Using VASP with PBEsol, the formation energy was computed candidate by candidate to find which of 11 crystals that contain vanadium comes to −2.74 eV/atom within 0.10 eV/atom.

Each candidate's volume per atom has been obtained in earlier calculations. The values are summarised in the following table.

| candidate | structure | volume per atom (Å³) |
|---|---|---|
| LuScV2O8 | I-4m2 | 12.2 |
| VPd4Ge | P-6m2 | 14.5 |
| VNi2Sn | Heusler | 13.3 |
| VFeSb | half-Heusler | 15.6 |
| VO2 | I4/m | 11.7 |
| TiVO4 | I-4m2 | 11.0 |
| VW | R-3m | 14.3 |
| V3Al3N8 | P-6 | 12.4 |
| Hf2TiVO8 | Cmm2 | 11.2 |
| HfV3Se8 | P1 | 20.0 |
| TiVC | P3m1 | 11.6 |

Earlier results for crystals that contain vanadium show that those with a larger volume per atom mostly have a higher formation energy. This trend guided the choice of candidates. For V3Al3N8, the first candidate, the result is −0.96 eV/atom. Too high. A crystal with a smaller volume per atom is chosen, TiVO4 (11.0 Å³), and gives −2.77 eV/atom. Hence this crystal is the one being looked for, and no further candidates need to be examined.